**Search over share of Al replaced by Zn for a target lattice parameter c in AlN (wurtzite)**

For AlN (wurtzite), we look for the share of Al replaced by Zn that gives a lattice parameter c of 5.129 Å within 0.007 Å, using PBEsol calculations in GPAW. We restrict the calculations to the settings 0, 5.56, 12.5 and 25 %, since the setup admits no others.

We begin with a run at 12.5 %. It gives 5.033 Å. This is too low, and one run does not show which way to go, so we make a second run at 0 %. It gives 4.996 Å. The last step goes the wrong way, so we move to 25 %, on the other side. It gives 5.127 Å. That meets the tolerance, so no further run is needed.